We look for the strain along [110] under uniaxial stress that brings the uniaxial stress of TiN (rock salt) to −2.13 GPa, with a tolerance of 0.50 GPa, using PBEsol calculations in SIESTA. Calculations are possible at -1, -0.5, +0.5 and +1 %, but not at any setting in between.

At +1 %, the first calculation gives 4.54 GPa. At this stage the value is too high. We know that more stretching needs more tensile stress, so we move to −0.5 % and obtain −2.27 GPa.

The target of −2.13 GPa is met within the tolerance, and the search ends here. By interpolation between the runs, the setting for exactly −2.13 GPa is about −0.469 %.